Among 12 films with (100) faces, the aim is to find one with a maximum atomic spin moment of 2.0 μB, within 0.1 μB, by calculating the maximum atomic spin moment with PBEsol in FLEUR for one candidate after another. The crystal structures had been relaxed with PBE before these calculations.

Earlier calculations provide the density of states near the Fermi level for every candidate, as collected in the following table.

| candidate | crystal structure | film | DOS within 0.2 eV of the Fermi level (states/eV per atom) |
|---|---|---|---|
| Fe2Ni2Pt(100) | – | 7 Å, Pt at the surface | 1.11 |
| FeNi6(100) | C2/m | 8.2 Å | 1.37 |
| MnFeNi2(100) | I-4m2 | 7.1 Å | 1.05 |
| Ta3V2W5(100) | – | 8 Å, V at the surface | 1.20 |
| Co2NiIr(100) | – | 10 Å, Co at the surface | 1.30 |
| Ni3Pt2(100) | – | 8 Å, Pt at the surface | 1.70 |
| Ni2Pt(100) | Immm | 6.7 Å | 1.64 |
| AlCo2Ni(100) | I4/mmm | 7.1 Å | 1.37 |
| Co3Ni2PtIr2(100) | – | 10 Å, Pt at the surface | 1.39 |
| Ni3AuPt(100) | – | 8 Å, Au at the surface | 1.61 |
| NiPt2Mo(100) | – | 9 Å, Ni at the surface | 1.17 |
| Fe2Ni3(100) | – | 7 Å, Ni at the surface | 1.13 |

The choice is guided by earlier results for films with (100) faces: in these, a higher density of states near the Fermi level mostly comes with a smaller maximum atomic spin moment. The search starts with AlCo2Ni(100), which gives 1.5 μB. Next, because the value is too low, comes Co2NiIr(100), whose density of states near the Fermi level of 1.30 states/eV per atom is lower. Its result is 2.0 μB. Since this is within the tolerance of the target value, this crystal is the one that was looked for, found after two runs.